**A worked example: setting the mean nearest-neighbour distance of Bi2Te (P-3m1) through the biaxial strain in the (0001) plane**

The task is to find the biaxial strain in the (0001) plane at which Bi2Te (P-3m1) has a mean nearest-neighbour distance of 3.149 Å, allowing a deviation of 0.001 Å. To do so, we perform calculations with PBE in the unnamed code. It should be kept in mind that runs are possible at -0.75, 0, +0.75 and +1.5 % and at no other settings.

To begin with, we try 0 %, and the result is 3.141 Å. The current value is too low. From physics we expect the following: stretching a crystal usually moves its atoms apart. Following this, we continue with +1.5 % and obtain 3.149 Å. This is within the tolerance of the target, so the search ends here after two runs.